The aim here is to find the pressure at which the lattice parameter a of AlBN2 (P-6m2) reaches 2.868 Å, within 0.001 Å. Calculations with PBE+D3(BJ) in GPAW 26.7.0 provide the answer. Because runs can only be performed at 0, 2, 4 and 8 GPa, the question comes down to choosing among these settings.

To begin with, a run at 0 GPa gives 2.876 Å.
So far the result is too high. Physics offers a guide here: pressure usually shortens the lattice parameters. Following that hint, the next run uses 4 GPa and yields 2.862 Å.
Fitting a straight line to the last two points puts the target near 2.3 GPa. At 2 GPa, the nearest setting available, the result is 2.868 Å.
This is within the tolerance of the target value, so no further runs are needed.